### TiSi4C5 (R3m): setting the density by biaxial strain in the (11-20) plane

For TiSi4C5 (R3m), we search for the biaxial strain in the (11-20) plane that gives a density of 3.36 g/cm³, with a tolerance of 0.01 g/cm³. The calculations use PBE in VASP 6.6.1. Runs can only be done at the following settings: -2.4, -1.2, 0, +1.2 and +2.4 %.

We start at -1.2 % and get 3.38 g/cm³. It helps to remember that stretching a crystal usually lowers its density. Our value is too high, so 0 % is the next setting on the right side, and it gives 3.32 g/cm³. Between -1.2 % and 0 % there is no further setting to try, and neither of them lands within the tolerance of the target. Of the two, -1.2 % comes closest with 3.38 g/cm³. If we draw a straight line between the results, 3.36 g/cm³ is reached at about -0.8 %.